This search looks for the biaxial strain in the (010) plane that brings the in-plane stress of Sn4TeSe3 (Cmmm) to -4.206 GPa, within 0.400 GPa, using PBEsol in VASP. We can run at -2.4, -1.2, +1.2 and +2.4 %, nothing in between.

Run one is at -1.2 % and gives -1.956 GPa.

Next run: -2.4 %, chosen because the value is too high and more stretching needs more tensile stress. It gives -4.231 GPa.

The search ends with this run, as the result lies within the tolerance.

Interpolated between runs, the point of exactly -4.206 GPa lies near -2.39 %.